### The electron affinity of Ge (P4_32_12) as the thickness of a hydrogen-capped film with (100) faces is varied

We sought the thickness of a hydrogen-capped film with (100) faces at which the electron affinity of Ge (P4_32_12) reaches 3.765 eV, within 0.003 eV. The electron affinity was calculated with r2SCAN in VASP. Only 5.9, 8.9, 11.9 and 14.8 Å are available as settings for the runs.

The first run, at 5.9 Å, gives 3.707 eV.
An extreme setting was tried first. It gave a value that was too low, which left settings on one side only. The second run, with 8.9 Å, gave 3.765 eV.
This lies within the tolerance, which ends the search after two runs.